# Finding the strain along [100] under uniaxial stress that gives NiGe (Pnma) a chosen uniaxial stress

Our task is to find the strain along [100] under uniaxial stress for which the uniaxial stress of NiGe (Pnma) comes to −0.58 GPa, allowing a deviation of 0.06 GPa. The calculations are done with CHGNet 0.3.0 in the chgnet package. Only a fixed set of settings is available for the runs, namely -1.6, -0.8, +0.8 and +1.6 %.

A first run at +1.6 % returns 0.92 GPa.

The result so far is too high. Since more stretching needs more tensile stress, the next setting should lie on the side that corrects this, so we ran −0.8 %, which gave −0.44 GPa.

We moved in the right direction but stopped short of the target. Going on to −1.6 % gives −0.76 GPa.

The target of −0.58 GPa falls between the results of the neighbouring settings −1.6 % and −0.8 %. Because neither result is within the tolerance and there is nothing in between to try, the search ends here. The closest result, −0.44 GPa, comes from −0.8 %. A straight-line estimate between the two gives about −1.15 %.

The next table gathers the runs from this section in the sequence in which they were done.

```json
[
  {"strain (%)": 1.6, "uniaxial stress (GPa)": 0.92},
  {"strain (%)": -0.8, "uniaxial stress (GPa)": -0.44},
  {"strain (%)": -1.6, "uniaxial stress (GPa)": -0.76}
]
```